The goal was to find, among 9 crystals of space group P3m1, a crystal with a band gap of 1.6 eV, give or take 0.1 eV. Candidates were calculated one by one with MS2 in GPAW 26.7.0. The structures used here had first been relaxed with PBEsol.

The table gives the mean atomic mass of each candidate, known in advance.

| candidate | mean atomic mass (u) |
|---|---|
| NaLiSe2 | 46.97 |
| AlIn3Bi4 | 150.92 |
| LuAlO3 | 49.99 |
| In3SbAsP | 95.35 |
| Ga6AsP5 | 54.01 |
| LuScO3 | 53.58 |
| Al3AsP2 | 36.30 |
| ZnCdTe2 | 108.25 |
| YAlN2 | 35.98 |

Among crystals of space group P3m1, a higher mean atomic mass had mostly gone together with a smaller band gap in earlier results. The search made use of this.

1. The first candidate was LuAlO3, with a band gap of 2.9 eV.
2. Too high, and the search moved to a higher mean atomic mass, choosing In3SbAsP (95.35 u), which gave 0.0 eV.
3. That was too low, so the next candidate had a lower mean atomic mass: LuScO3, with 53.58 u. It gave 4.0 eV.
4. With the result too high, the next pick was Ga6AsP5, whose mean atomic mass was higher at 54.01 u. It gave 1.6 eV.

This was the crystal in question, since its value lay within the tolerance of the target.